Finding the share of In replaced by Mn that gives InN (wurtzite) a chosen lattice parameter c

The share of In replaced by Mn is varied until the lattice parameter c of InN (wurtzite) comes to 5.674 Å, within 0.007 Å. The runs use PBEsol in the unnamed code. The search is limited to the settings 0, 4.17, 6.25 and 12.5 %, since runs are possible there and nowhere else.

At 4.17 %, the first value is 5.694 Å. Too high so far. To learn the direction, a second run is made at 0 %, giving 5.714 Å. Drawing a straight line through the last two results puts the target near 8.3 %. The next run is at 6.25 %, the nearest setting available, and gives 5.690 Å. By a linear estimate from the last two runs, the target lies at about 10.4 %. The next run uses the nearest setting, 12.5 %, and gives 5.655 Å. The search ends without a match. Between 6.25 % and 12.5 %, two adjacent settings, the result passes 5.674 Å, yet neither lands within the tolerance. 6.25 % comes closest, giving 5.690 Å. Interpolating linearly between them gives a setting of about 9.1 %.